Finding the share of Cd replaced by Hg that gives CdSe (wurtzite) a chosen longitudinal speed of sound

The question is at which share of Cd replaced by Hg the longitudinal speed of sound of CdSe (wurtzite) reaches 3.031 km/s. A tolerance of 0.030 km/s is allowed. Calculations with r2SCAN in VASP answer it. The available settings are 0, 16.7, 66.7, 83.3 and 100 %. No others can be used.

The first run is at 100 %. It gives 2.938 km/s. An extreme setting was tried first. The value there is too low. Only one direction is left open. Setting 66.7 % is run next. It yields 3.111 km/s.

A straight line through the last two runs reaches the target at about 82 %. The nearest available setting is 83.3 %. It gives 3.021 km/s. The result is close enough to 3.031 km/s. No further run is needed.